For HfSnSe4 (P4/mmm), we search for the pressure that gives a lattice parameter a of 4.5470 Å, within 0.0050 Å. Each run uses PET-MAD-S 1.6 in UPET. We pick the answer from 0, 1, 2 and 4 GPa, because those are the only settings we can run.

The first run, at 0 GPa, gives 4.5809 Å. The current value is too high. Physics tells us that pressure usually shortens the lattice parameters. On that basis we pick 1 GPa next and get 4.5679 Å.

From the last two runs, a linear estimate gives about 2.6 GPa. The nearest setting we can use is 2 GPa, and it gives 4.5556 Å. The last step goes the right way but not far enough, so we continue to 4 GPa. It gives 4.5329 Å. Our runs at 2 GPa and 4 GPa enclose 4.5470 Å, but both miss it by more than the tolerance, and no setting lies between them. We therefore report 2 GPa as the closest, with 4.5556 Å. A linear estimate places 4.5470 Å at about 2.8 GPa.